# Searching over biaxial strain in the (010) plane for a target volume per atom in ZrHf3O8 (Pmm2)

At which biaxial strain in the (010) plane does the volume per atom of ZrHf3O8 (Pmm2) come to 11.42 Å³, within 0.03 Å³? I answered this with r2SCAN+rVV10 calculations in the unnamed plane-wave code. The available settings are -1.5, 0, +1.5 and +3 %. No runs are possible between or beyond these values.

My first run was at 0 %. It gave 11.04 Å³. The current value is too low. Stretching a crystal usually gives it more volume, so I chose +3 % as the next setting. It gave 11.43 Å³.

Since this lies within the tolerance, no further runs were needed. The search took two runs in total. Exactly 11.42 Å³ would be reached at about +2.92 %, by interpolation between the runs.